Which of the crystals that contain hafnium has the wanted mean nearest-neighbour distance

Goal: a mean nearest-neighbour distance of 2.1018 Å, within 0.0300 Å. Candidates: 10 crystals that contain hafnium. Method: PBEsol in Quantum ESPRESSO, one candidate per run. Each candidate's mean atomic mass is known in advance. It is given below.

```
candidate          mean atomic mass (u)
HfSi2SnO8 (Immm)                   40.1
HfCu (CsCl type)                  121.0
HfTi2Pb3O9 (Cmmm)                  69.3
ZrHfO4 (I4_1md)                    55.6
HfTi3Si2Ge2 (Pm)                   65.4
ZrHf3C2N2 (Pm)                     84.8
HfCoNiRu (F-43m)                   99.3
HfPt (CsCl type)                  186.8
HfSnO4 (I4_1/amd)                  60.2
ZrHfCo4Ge4 (Cmmm)                  79.6
```

Earlier results for crystals that contain hafnium show that a higher mean atomic mass mostly goes with a larger mean nearest-neighbour distance. We use this to choose. We begin with ZrHfCo4Ge4 and get 2.4032 Å. That is too high. So a crystal with a lower mean atomic mass is next: HfSi2SnO8, with 40.1 u. It gives 1.8424 Å. From the last two results, a straight line points to a mean atomic mass near 58.4 u. HfSnO4 is nearest among the rest, at 60.2 u. It gives 1.9680 Å. The result is below the target. We pick a crystal with a higher mean atomic mass. This is HfTi2Pb3O9, at 69.3 u. It gives 2.0899 Å. So this is the crystal we wanted. It meets 2.1018 Å.